So, for AlInO3 (R32): which biaxial strain in the (10-10) plane brings its mean nearest-neighbour distance to 1.958 Å, to within 0.001 Å? We'll work it out with PBEsol, using Quantum ESPRESSO. We can only run it at -2, -1, 0, +1 and +2 %, so those are the settings to pick from.

Starting at +1 %, we get 1.973 Å. We know that stretching a crystal usually moves its atoms apart. With the current value too high, the sensible next step is 0 %, and that gives 1.972 Å. We're getting closer, but we need to go further. At -2 % we get 1.945 Å. A straight line through the last two runs hits the target at about -1.0 %. The nearest setting we can use is -1 %, which gives 1.958 Å. So -1 % is the answer, with 1.958 Å. That took four runs.